For YN (rock salt), the share of N replaced by P is varied until the density equals 5.777 g/cm³ within 0.070 g/cm³. Each run is a PBE calculation in VASP 6.6.1. Runs are available only at the following settings: 0, 25, 50, 75 and 100 %.

The first run, at 100 %, gives 4.377 g/cm³. The extreme setting used first gave a value below the target, so the search continues on one side only, with 50 %. The result is 4.874 g/cm³. The step was too small. Going further, to 25 %, gives 5.256 g/cm³. Continuing in the same direction, the run at 0 % gives 5.794 g/cm³. This satisfies the tolerance, so no further runs are needed. Total: four runs. Interpolation between the runs puts exactly 5.777 g/cm³ at about 0.8 %.